Which of 9 films that contain oxygen has an electron affinity of 5.04 eV, within 0.08 eV? I calculate the electron affinity candidate by candidate with PBE in Quantum ESPRESSO. For each candidate the mean nearest-neighbour distance is available from earlier calculations and is listed here.

| candidate | crystal structure | film | mean nearest-neighbour distance (Å) |
|---|---|---|---|
| InCu3O2(100) | P2 | 4.6 Å | 1.9222 |
| Cs2HgO2(110) | I4/mmm | 6.4 Å | 2.3342 |
| Al2O3(11-20) | R3m | 9.1 Å | 1.8125 |
| LiPbIO(010) | C2/m | 10.1 Å | 2.1673 |
| NaBiO2(001) | C2/c | 7.2 Å | 2.2154 |
| Sc2O3(0001) | P-3m1 | 11.1 Å | 2.1204 |
| GePbO4(010) | – | 10 Å, O at the surface | 1.9817 |
| Ge2N2O(010) | Cmc2_1 | 8.8 Å | 1.7862 |
| Si2SO3(0001) | – | 7 Å, S at the surface | 1.6766 |

Earlier results for films that contain oxygen show that those with a larger mean nearest-neighbour distance mostly have a smaller electron affinity. I use this to guide the choice of the next candidate. The first candidate is InCu3O2(100), which gives 3.49 eV. Since the result falls short of the target, I choose Ge2N2O(010), with a smaller mean nearest-neighbour distance of 1.7862 Å. It yields 5.02 eV. This is the crystal sought. The search is complete.